We determine the pressure for which the effective electron mass of GaB3P2N2 (Pmm2) equals 0.488 mₑ within 0.005 mₑ, and we do so by running rVV10 calculations in VASP. For this question, the available settings are 0, 2, 4 and 8 GPa, and we cannot compute any values in between.

We begin with a run at 8 GPa, which gives 0.419 mₑ. I start at one end of the range, and the result falls short. This leaves settings on one side only. With 4 GPa, the value becomes 0.454 mₑ.

A straight line through the last two runs reaches the target at about 0.1 GPa. The nearest available setting is 0 GPa, which gives 0.518 mₑ. The last two runs suggest, by a straight line, that the target lies at about 1.9 GPa. We therefore run at 2 GPa, the closest available choice, and get 0.487 mₑ. Since the value is within the tolerance, the search ends.